Calculations with PBE in VASP 6.6.1, made for one candidate at a time, are used to identify which of 9 crystals of space group Cm has a density of 4.80 g/cm³, within 0.30 g/cm³. Each candidate's mean atomic mass, known beforehand, is given in the following table.

| candidate | mean atomic mass (u) |
|---|---|
| SiB6 | 13 |
| Ga4AsP3 | 56 |
| Ga2PN | 46 |
| In6O | 101 |
| CsLiCr2Te2S3 | 66 |
| NaTa3O3 | 88 |
| Sn15Se17 | 98 |
| Pd3IrGe | 117 |
| Mg3CdSe4 | 63 |

For crystals of space group Cm, earlier results indicate that the density is mostly higher where the mean atomic mass is higher. This trend guides the choice. The first candidate is Sn15Se17, with a calculated density of 5.73 g/cm³. Too high a result leads to NaTa3O3, a candidate with a lower mean atomic mass (88 u). The calculation gives 11.30 g/cm³. The rule of thumb fails for NaTa3O3, whose result moved away from the target, indicating that the mean atomic mass does not account for everything. More candidates follow. Because the last result is too high, Ga2PN is chosen next for its lower mean atomic mass, 46 u. It yields 4.83 g/cm³. At 4.83 g/cm³, the result for Ga2PN lies within the tolerance, completing the search after three runs.